## Searching among crystals of space group Cm for a chosen volume per atom

Which of 11 crystals of space group Cm reaches a volume per atom of 14.2 Å³, within 0.6 Å³? We compute candidates one by one using PBEsol in GPAW 26.7.0. Known beforehand for all candidates, the mean atomic mass is:

| candidate | mean atomic mass (u) |
|---|---|
| Ti3Mo3Si5 | 51.99 |
| Ta4Nb2AsPC4 | 88.63 |
| MgIn2Sb | 93.93 |
| Sc2SiGeO7 | 27.51 |
| Al5SbAs4 | 55.64 |
| GaInBiAs | 117.11 |
| WMo2C3 | 68.63 |
| Cu2HgSiTe3Se | 102.19 |
| Si4GeSnPbC5 | 47.58 |
| ZrSnSe2S2 | 72.00 |
| AlIn4As2P3 | 72.90 |

Within crystals of space group Cm, earlier results show that a higher mean atomic mass mostly means a larger volume per atom. The search relies on this rule for these crystals only.

The calculation for GaInBiAs, our first pick, gives 29.7 Å³.

Since the value is too high, we try Al5SbAs4, which has a lower mean atomic mass (55.64 u). Result: 24.1 Å³.

We need a lower value and turn to Sc2SiGeO7, with a lower mean atomic mass of 27.51 u. It returns 12.0 Å³.

Below target, so a higher mean atomic mass is next: Si4GeSnPbC5 (47.58 u) gives 13.8 Å³.

This crystal fits 14.2 Å³, so the search closes after four runs.